**Which biaxial strain in the (0001) plane gives Al2GaInN4 (P3m1) the wanted minimum direct gap**

Search for Al2GaInN4 (P3m1): at what biaxial strain in the (0001) plane is the minimum direct gap equal to 1.19 eV, within 0.01 eV? Each run is a PBE+D3 calculation in GPAW. The calculations use structures relaxed beforehand with PBE. Runs are available only at -2, -1, 0, +1 and +2 %.

Starting at 0 % gives 1.16 eV. This is below the target. To find the direction, a second run is made at +2 %. It gives 1.21 eV. By a straight line through the last two results, the target lies near +1.2 %. So the next run is at +1 %. It gives 1.19 eV. This meets the target of 1.19 eV. No further runs.